This section determines the pressure at which MgSn5O6 (Pm) has a minimum direct gap of 1.034 eV, to within 0.020 eV, using TPSS calculations in VASP. All structures had first been relaxed using r2SCAN+D3(BJ). I could run the calculations only at the following settings: 0, 2.5, 5 and 7.5 GPa.

The starting point was 0 GPa, where the value came out as 1.181 eV.

Since the first result, taken at the outermost setting, was too high, only one direction was left to explore. The next run used 5 GPa and returned 0.930 eV.

A linear estimate from the last two results puts the target near 2.9 GPa. I used the closest available setting, 2.5 GPa, which gave 1.038 eV.

The result meets the target of 1.034 eV within the tolerance, which ended the search after three runs.

The table below collects each of these runs in chronological order.

```
pressure (GPa),minimum direct gap (eV)
0,1.181
5,0.930
2.5,1.038
```